Among 11 crystals that contain silicon we look for a crystal whose minimum direct gap is 1.76 eV to within 0.20 eV. Each candidate is calculated separately with G0W0@PBE, using VASP. The crystal structures were relaxed beforehand with PBE. The mean atomic mass of each candidate is known beforehand. The values are:

| candidate | structure | mean atomic mass (u) |
|---|---|---|
| Y2SiGeO7 | Cm | 35.5 |
| Mg2SiGeO6 | R3 | 24.5 |
| SiC | P3m1 | 20.0 |
| ScGaSi2O7 | C2 | 25.7 |
| HfSiSn2O8 | C2/m | 47.7 |
| HfSi3O8 | P2/m | 32.6 |
| ZnSiN2 | R-3m | 30.4 |
| SiSn | wurtzite | 73.4 |
| SiGeSn2O8 | Cmm2 | 38.8 |
| HfNiSi | half-Heusler | 88.4 |
| Ag2SiF6 | Fm-3m | 39.8 |

For crystals that contain silicon, earlier results suggest that a higher mean atomic mass usually comes with a smaller minimum direct gap, so the choice follows that trend.

First, ScGaSi2O7 is calculated, with a minimum direct gap of 6.37 eV. The last value is too high. Choosing a higher mean atomic mass leads to HfNiSi, with a mean atomic mass of 88.4 u, which gives 1.87 eV. With a result this close to 1.76 eV, this crystal is the one looked for, and the search is complete.